**Which of the crystals that contain lead has the wanted minimum direct gap?**

We search 14 crystals that contain lead for a minimum direct gap of 0.93 eV, within 0.10 eV, using PBEsol calculations in VASP 6.6.1, one candidate after another.

Known from earlier calculations, the mean nearest-neighbour distance of each candidate is given in the following table.

```
candidate,structure,mean nearest-neighbour distance (Å)
PbClF,P4/nmm,2.7008
CaTi2PbO6,Amm2,1.9791
Pb3P2O8,C2,1.7523
CdPb3Se4,C2/m,2.9169
ZnPbO2,P4/nmm,2.1642
HgPbS2,P-4m2,2.6308
Ti3PbO8,Cmmm,1.9674
CdPb3S4,R-3m,2.8642
HfSnPb2O6,I4mm,2.1405
CaZr2PbS6,Pmm2,2.5094
YNbPb2O6,Fm-3m,2.1894
BaZrHfPbO6,Pmm2,2.1765
ZrTiPb2O6,Imm2,2.0353
BaZr2PbS6,P4/mmm,2.6783
```

The choice is guided by earlier results for crystals that contain lead, where a smaller minimum direct gap is mostly found together with a larger mean nearest-neighbour distance.

The search begins with ZnPbO2, whose minimum direct gap is 1.10 eV. Since the result is too high, we pick a crystal with a larger mean nearest-neighbour distance, namely YNbPb2O6 (2.1894 Å), and get 2.22 eV. The result for YNbPb2O6 moved away from the target, against the rule of thumb, so mean nearest-neighbour distance is not all that counts. The search goes on. Since the result is too high, we pick a crystal with a larger mean nearest-neighbour distance, namely HgPbS2 (2.6308 Å), and get 0.95 eV. The search among the candidates therefore ends with this crystal, whose result lies within the tolerance.